The volume per atom of AlAgS2 (P3m1) as a function of share of Al replaced by Ga

I looked for the share of Al replaced by Ga at which AlAgS2 (P3m1) has a volume per atom of 18.221 Å³, allowing 0.030 Å³ either way, and used PET-OMAD-S in UPET 0.3.1 for every run. The settings are limited to 0, 33.3, 66.7 and 100 %, so any run has to use one of them.

My first run was at 33.3 %. It gave 18.047 Å³. The result lies below the target, but one run says nothing about the direction, so I added a run at 66.7 %. That gave 18.213 Å³. Since this lies within the tolerance, no further runs were needed. The search took two runs in total.